The aim is to find the share of As replaced by Sb at which the lattice parameter a of Ga2InAs2P (Imm2) reaches 7.1361 Å, within 0.0200 Å. This is determined by calculations with r2SCAN in VASP. Calculations are available only at the following settings: 0, 25, 50, 75 and 100 %.

A first calculation is carried out at 75 %. It gives 7.3302 Å. The target has been exceeded. A second point is needed to determine the direction, so a run at 100 % follows, giving 7.4287 Å. The straight line through the two latest results crosses the target at about 26 %. Accordingly, the next run is made at 25 %, the closest available setting. It gives 7.1405 Å. This value agrees with the target of 7.1361 Å within the tolerance, so no further run is required.